## A search among single layers for a chosen ionisation energy

Among 10 single layers, I wanted to find one with an ionisation energy of 6.71 eV, allowing 0.06 eV. Rather than calculating all of them, I computed the ionisation energy with PBE in VASP for one candidate after another. The crystal structures used here had previously been relaxed with PBEsol.

Earlier calculations provide the band gap of every candidate, and I collect them here.

| candidate | band gap (eV) |
|---|---|
| Hf4Se3S5 | 0.69 |
| CrClO | 0.78 |
| HfSe2 | 0.49 |
| BiSbTeSeS | 1.03 |
| GeSnO4 | 3.00 |
| SnS2 | 1.61 |
| ZrHf2SeS5 | 1.01 |
| GeSnSb4Te2Se6 | 0.41 |
| Sn3Se4S2 | 1.03 |
| CrSnTe3 | 0.16 |

To choose among the candidates, I rely on a trend seen in earlier results for single layers: where the band gap is larger, the ionisation energy is mostly higher as well. The first candidate is CrClO, with an ionisation energy of 5.59 eV. Too low. The next choice is therefore SnS2, with a larger band gap of 1.61 eV. Its result is 6.74 eV. That matches the target of 6.71 eV, and the search among the crystals is complete.